I wanted the pressure at which MgHgTe2 (I-42d) has a lattice parameter a of 6.384 Å, to within 0.008 Å. To find it, I ran r2SCAN+SOC in the unnamed code. Runs are possible at 0, 1, 2 and 3 GPa and at no other settings.

The first run, at 0 GPa, gives 6.490 Å. The result so far is too high. Since pressure usually shortens the lattice parameters, I moved to 1 GPa, which gives 6.435 Å. By a straight line through the two latest results the target lies at about 1.9 GPa. At 2 GPa, the closest available, I get 6.386 Å. That is close enough to 6.384 Å, so I ended the search here.